The task is to find, among 11 crystals of space group Imma, one whose formation energy is -0.846 eV/atom to within 0.030 eV/atom. Each candidate is calculated in turn with PBE in GPAW. From earlier calculations we already know the mean nearest-neighbour distance of every candidate. These values are collected in the following table.

```
candidate  mean nearest-neighbour distance (Å)
PdGeO2                                  2.0585
Zr3TiN2                                 2.1900
TiVMn                                   2.5562
HfSnS4                                  2.5690
ZrVMn                                   2.6584
TiVC2                                   2.1116
Mg2H3F                                  1.9544
HfVMn                                   2.6492
LuGaPb                                  2.9154
TiSnS4                                  2.4823
Hf2GeN4                                 2.0559
```

We can be guided by a trend seen before in crystals of space group Imma: those with a larger mean nearest-neighbour distance mostly have a higher formation energy.

We start with TiSnS4. The calculation gives -0.780 eV/atom. Too high. We therefore choose TiVC2, whose mean nearest-neighbour distance is smaller (2.1116 Å), and find -0.673 eV/atom. The value for TiVC2 is further from the target than before. This shows that the mean nearest-neighbour distance alone does not fix the result, and the search continues. We are above the target, so we move to Mg2H3F, with a smaller mean nearest-neighbour distance of 1.9544 Å. Its result is -0.997 eV/atom. Drawing a straight line through the last two points, we expect the target near a mean nearest-neighbour distance of 2.0277 Å. The closest remaining candidate is Hf2GeN4, at 2.0559 Å, which yields -0.861 eV/atom. The result fits the target of -0.846 eV/atom, so this is the crystal we wanted. In all, the search took four runs.